Calculations with PBE+D3(BJ) in VASP are used to determine the biaxial strain in the (001) plane at which the density of Hf2TiS6 (C2/m) comes to 5.24 g/cm³, within a tolerance of 0.02 g/cm³. A run is possible at each of -2, -1, 0, +1 and +2 %, and these are the only settings we can use.

We begin at -1 %, where the calculation yields 5.49 g/cm³. The result up to this point is too high. It is known that stretching a crystal usually lowers its density, so the setting has to be shifted accordingly, and with 0 % the calculation gives 5.40 g/cm³. The linear estimate based on the two most recent runs is about +1.8 %. Since +2 % is the nearest setting available, we calculate there and find 5.24 g/cm³. Since this is within the tolerance, no further runs are needed, and the search ends after three runs.